AlN (zinc blende): setting the volume per atom by share of Al replaced by In

We look for the share of Al replaced by In that brings the volume per atom of AlN (zinc blende) to 15.83 Å³ (tolerance 0.30 Å³), calculating with r2SCAN in VASP. Only the settings 0, 25, 50, 75 and 100 % are available for runs.

We start at 25 % and obtain 11.56 Å³. This falls short of the target. A run at 0 % is needed to see which way to go, and it yields 10.41 Å³.

The last step went the wrong way, so the next run is at 75 %, on the other side. It gives 14.15 Å³. The change was in the right direction but too small. A run at 100 % yields 15.66 Å³. This is within tolerance: 100 % gives 15.66 Å³ against a target of 15.83 Å³, after four runs.